# Finding the biaxial strain in the (001) plane that gives Al2Mo (I4_1/amd) a chosen density

Target: a density of 5.54 g/cm³ for Al2Mo (I4_1/amd), within 0.01 g/cm³, reached by adjusting the biaxial strain in the (001) plane. Method: PET-OMAD-S, in UPET. Within this protocol, a run can be made at each of -1, 0, +1 and +2 %, and at no setting outside this list.

The first run, at 0 %, gives 5.59 g/cm³. The value so far is too high. Since stretching a crystal usually lowers its density, the next run moves to +2 %, which gives 5.48 g/cm³.

From the last two results a linear estimate of +0.9 % follows. The nearest available setting to this is +1 %, which gives 5.54 g/cm³. This value satisfies the tolerance, so the protocol stops at this point.